At which biaxial strain in the (001) plane does the minimum direct gap of Sr2HfSnO6 (C2/m) come to 3.93 eV, within 0.02 eV? Calculations with AM05 in VASP answer the question. The data set contains runs at -1, 0, +1 and +2 % only.

The search begins at -1 %, which gives 4.28 eV. A value that is too high at the outermost setting leaves only one direction open. The search therefore tries 0 % next and obtains 4.18 eV. A straight line through the last two runs reaches the target at about +2.5 %. The nearest available setting is +2 %, which gives 3.92 eV. The result is close enough to the target, and no further run is needed.